We searched among 13 crystals of three elements for one with a maximum zone-centre phonon frequency without LO shift of 786.66 cm⁻¹, within 30.00 cm⁻¹, calculating the maximum zone-centre phonon frequency without LO shift of one candidate at a time with PBE in the unnamed plane-wave code. For every candidate, the mean atomic mass had been known beforehand. The table below gave it.

| candidate | mean atomic mass (u) |
|---|---|
| AlCu2Au (Heusler) | 87.8 |
| TaNb3C3 (R3m) | 70.8 |
| Na2FeO4 (Cmcm) | 23.7 |
| Ga3InSb4 (R3m) | 101.4 |
| Ni2SeS (P-6m2) | 57.1 |
| SnTeO5 (Pnma) | 46.6 |
| VBC2 (R3m) | 21.4 |
| Co4RuSi10 (Immm) | 41.2 |
| In5As4N (R3m) | 88.8 |
| MgHgS2 (P4/mmm) | 72.3 |
| SrRuO3 (I4/mcm) | 47.3 |
| CeSO (half-Heusler) | 62.7 |
| AlGa5P6 (P3m1) | 46.8 |

Among crystals of three elements, earlier results showed that the maximum zone-centre phonon frequency without LO shift was mostly lower where the mean atomic mass was higher. The search followed this trend.

1. For the first candidate, In5As4N, the calculation gave 466.46 cm⁻¹.
2. Since the value was below the target, the search moved to a lower mean atomic mass with CeSO, at 62.7 u, which gave 309.15 cm⁻¹.
3. Contrary to the rule of thumb, the value for CeSO lay further from the target, which showed that mean atomic mass alone did not decide the outcome. We continued. Since the value was below the target, the search moved to a lower mean atomic mass with VBC2, at 21.4 u, which gave 774.01 cm⁻¹.

The result was within the tolerance of the target, which identified this crystal as the one sought.